## Searching films with (11-20) faces for a target surface energy

Target: a surface energy of 1.10 J/m² ± 0.10 J/m², sought among 13 films with (11-20) faces. Each candidate is a separate PET-OMat-S calculation in UPET. Previous calculations supply the mean nearest-neighbour distance of each candidate, shown in the table that follows.

| candidate | crystal structure | film | mean nearest-neighbour distance (Å) |
|---|---|---|---|
| RuW(11-20) | R-3m | 8.3 Å | 2.615 |
| ZrTiN2(11-20) | P-6m2 | 6.1 Å | 2.047 |
| VN(11-20) | WC type | 8.2 Å | 1.993 |
| GaIn2Sb3(11-20) | P3m1 | 4.5 Å | 2.744 |
| Ta2W2CN3(11-20) | P3m1 | 4.4 Å | 2.096 |
| CdHgS2(11-20) | R3m | 8.3 Å | 2.510 |
| Mg3P2(11-20) | P-3m1 | 8.3 Å | 2.547 |
| CaCuP(11-20) | P6_3/mmc | 8.0 Å | 2.463 |
| Zr2Hf2C3N(11-20) | R-3m | 8.2 Å | 2.207 |
| Mg2AsI(11-20) | R3m | 8.9 Å | 2.614 |
| HgSnN2(11-20) | P3m1 | 3.5 Å | 2.080 |
| MgCdTe2(11-20) | P3m1 | 9.3 Å | 2.783 |
| Fe3Ge2(11-20) | P-6m2 | 3.9 Å | 2.418 |

For films with (11-20) faces, earlier results link a larger mean nearest-neighbour distance to a lower surface energy in most cases, so candidates were chosen with this in mind. Starting with GaIn2Sb3(11-20), the calculated surface energy is 0.31 J/m². As the result falls short of the target, the next candidate has a smaller mean nearest-neighbour distance. CdHgS2(11-20) (2.510 Å) yields 0.25 J/m². The result for CdHgS2(11-20) moved away from the target, against the rule of thumb, so mean nearest-neighbour distance does not decide the matter on its own. The search continues. To bring the value up, a candidate with a smaller mean nearest-neighbour distance is needed. Zr2Hf2C3N(11-20), whose mean nearest-neighbour distance is 2.207 Å, gives 3.07 J/m². Draw a straight line through the last two results. It reaches the target near a mean nearest-neighbour distance of 2.419 Å. The closest remaining candidate is Fe3Ge2(11-20) (2.418 Å), and it gives 1.30 J/m². Taking the last two results as points on a straight line places the target at a mean nearest-neighbour distance near 2.442 Å. With 2.463 Å, CaCuP(11-20) is the nearest remaining candidate. It gives 1.10 J/m². That matches 1.10 J/m² closely enough, so the search stops after five runs.